The aim is to find, among 10 crystals that contain magnesium, a crystal whose band gap is 3.2 eV to within 0.2 eV. Each candidate is calculated in turn with PBE using VASP 6.6.1.

Earlier calculations already give the formation energy for every candidate, as listed here:

| candidate | structure | formation energy (eV/atom) |
|---|---|---|
| MgTi2O5 | Pmmn | −2.8844 |
| Mg4PI5 | P-62m | −0.9152 |
| Mg4Te3Se | P3m1 | −0.9558 |
| Sr2MgReS6 | Fm-3m | −0.9639 |
| Na8MgIn3Pb4 | P-6m2 | −0.1199 |
| RbKMg2F6 | Fm-3m | −3.2714 |
| BaSrMg4Sb4 | P-3m1 | −0.7637 |
| Mg5ZnS6 | R3 | −1.3174 |
| Mg3Zn5O8 | Cm | −1.8789 |
| RbNa3Mg4F12 | Im-3m | −3.2132 |

Since earlier results for crystals that contain magnesium show that a higher formation energy mostly comes with a smaller band gap, that relation is used to decide which candidate to try.

The search begins with RbKMg2F6, for which the band gap is 6.9 eV. The result is too high, so a crystal whose formation energy is higher comes next. That is Mg5ZnS6 (−1.3174 eV/atom), which gives 3.1 eV. Since this meets the target value 3.2 eV, the search is finished.